**Screening crystals of space group R32 by band gap**

We looked for a crystal among 11 crystals of space group R32 whose band gap is 4.5 eV, within 0.1 eV, calculating one candidate at a time using HSE06 in VASP. The geometries used here come from an earlier relaxation with PBEsol, not with the method that produced the tabulated values. Below are the candidates with their mean atomic mass, a property known in advance.

| candidate | mean atomic mass (u) |
|---|---|
| BaHfAl2O6 | 47 |
| CdTiO3 | 42 |
| YSc3B4O12 | 23 |
| HfZnO3 | 58 |
| YAlO3 | 33 |
| CaHfAl2O6 | 37 |
| LaScO3 | 46 |
| Y2ZrPbO6 | 57 |
| SrHfAl2O6 | 42 |
| W3P2N | 105 |
| ScAlO3 | 24 |

Earlier results for crystals of space group R32 show that those with a higher mean atomic mass mostly have a smaller band gap. This guides the choice of the next candidate.

1. The search begins with ScAlO3, which gives 6.4 eV.
2. Above the target, so the search turns to a higher mean atomic mass. For LaScO3, with a mean atomic mass of 46 u, the result is 5.4 eV.
3. The last two results, joined by a straight line, suggest a mean atomic mass of about 66 u. The nearest candidate still available is HfZnO3 at 58 u. It gives 5.2 eV.
4. Drawing a straight line through the two most recent results gives a mean atomic mass of roughly 100 u. Among those left, W3P2N (105 u) is nearest, and its result is 0.0 eV.

The search ends without a crystal to report. Its rule and the results so far say the mean atomic mass should lie between 58 u and 105 u, yet every candidate left untried falls outside that range. The nearest result was 5.2 eV, for HfZnO3. The target had been 4.5 eV, and four runs were made in total.